Search of crystals of three elements by band gap

The candidates are 13 crystals of three elements. The goal is a band gap of 3.0 eV, within 0.2 eV. We calculate the band gap of one candidate after another, with HSE06@PBE in GPAW. The structures come from an earlier relaxation with PBE.

The table below gives the known mean atomic mass of each candidate.

| candidate | mean atomic mass (u) |
|---|---|
| ZrHf3S8 (P-4m2) | 73.60 |
| Na2CO3 (P6_3/mmc) | 17.66 |
| K2PtCl4 (P4/mmm) | 59.30 |
| LiTaO3 (R3c) | 47.18 |
| Rb2SnI6 (Fm-3m) | 116.78 |
| ZnPbCl6 (R-3) | 60.66 |
| GaPO4 (I-4) | 27.45 |
| Pb4Se3S (Pm-3m) | 137.22 |
| ZnCdSe2 (I-42d) | 83.93 |
| CaZrO3 (I4/mcm) | 35.86 |
| SrPSe3 (P2_1/c) | 71.10 |
| MgPdO2 (Pmna) | 40.68 |
| TaNbO5 (Pmn2_1) | 50.55 |

Among crystals of three elements, earlier results link mean atomic mass and band gap. A higher mean atomic mass mostly means a smaller band gap. We pick candidates on that basis.

The calculation for Na2CO3 comes first. It gives a band gap of 5.0 eV.

This is too high, so we need a higher mean atomic mass. LiTaO3 has 47.18 u. Its result is 5.6 eV.

The result for LiTaO3 moved away from the target. This goes against the rule of thumb. So the mean atomic mass is not all that counts. The search goes on. To lower the result, ZnCdSe2 is taken next, with a higher mean atomic mass of 83.93 u. It gives 1.6 eV.

A linear estimate from the last two results gives a mean atomic mass of about 71.07 u. The closest remaining candidate is SrPSe3 (71.10 u). Its result is 3.1 eV.

This crystal fits. The search stops here.